**Determination of the biaxial strain in the (0001) plane at which GaGe2SbTe5 (P3m1) attains a specified in-plane stress**

Calculations with rVV10 in the unnamed code are used to establish the biaxial strain in the (0001) plane that gives GaGe2SbTe5 (P3m1) an in-plane stress of 0.89 GPa, to within 0.09 GPa. The available settings are restricted to -1.5, -0.75, +0.75 and +1.5 %.

A first calculation is made at -0.75 %, with the result -0.48 GPa. Because more stretching needs more tensile stress, a value that is too low indicates on which side the search should continue. Accordingly, +1.5 % is tried next, and 0.91 GPa is obtained. With this result inside the tolerance, the search is complete after two runs. From interpolation between the runs, about +1.468 % is estimated for exactly 0.89 GPa.